At what strain along [001] under uniaxial stress does HfTiCl8 (P2) reach an electronic permittivity of 3.51, to within 0.01? To find out, we run PBE+D3(BJ) calculations in the unnamed plane-wave code at several settings. Calculations are possible at -1.5, 0, +1.5 and +3 %, and at no other settings.

The first run, at 0 %, gives 3.54.

We are above the target, but one run does not give us a slope. At -1.5 %, the next run gives 3.57.

From the last two runs, a linear estimate lands at about +1.5 %. The closest setting we have is +1.5 %. There the value is 3.51.

The result falls within the tolerance, which completes the search.